We look for a crystal with an ionisation energy of 4.267 eV, within 0.040 eV. There are 14 films that contain indium to choose from. Each candidate is calculated on its own, with r2SCAN in the unnamed code. We did not relax the structures with the same method. The relaxation was done before, with PBE.

The table below shows the band gap for each candidate. These values come from earlier calculations.

| candidate | crystal structure | film | band gap (eV) |
|---|---|---|---|
| Ga3InN4(010) | Cm | 5.0 Å | 1.093 |
| GaIn2As2N(100) | Imm2 | 7.8 Å | 0.985 |
| Ga2InSbAs2(11-20) | P3m1 | 4.3 Å | 1.573 |
| In5AsN4(100) | Imm2 | 7.3 Å | 0.646 |
| In2SbP(11-20) | P3m1 | 17.8 Å | 0.432 |
| GaInAsN(11-20) | R3m | 5.6 Å | 0.301 |
| GaIn4Bi5(100) | I-4m2 | 9.6 Å | 0.219 |
| InCuSe2(110) | I-42d | 8.3 Å | 0.785 |
| AlGaInBSb4(010) | Cm | 8.5 Å | 0.969 |
| GaInAs2(11-20) | R3m | 8.4 Å | 1.248 |
| AlInO3(11-20) | R3m | 8.2 Å | 1.940 |
| In5As2P3(010) | Cm | 8.6 Å | 1.343 |
| GaIn2Sb2As(010) | Cm | 6.7 Å | 0.570 |
| AlGa2In2As5(11-20) | R3m | 6.3 Å | 0.682 |

Which candidate comes next? For films that contain indium, earlier results help. A larger band gap there mostly means a higher ionisation energy.

For GaInAs2(11-20), the first candidate, the ionisation energy is 5.204 eV.

This is too high. So we pick a crystal with a smaller band gap: In2SbP(11-20), with 0.432 eV. It gives 4.729 eV.

Too high. We move to a smaller band gap and choose GaIn4Bi5(100), whose band gap is 0.219 eV. The result is 4.288 eV.

The search ends here, after three runs. This is the crystal we looked for.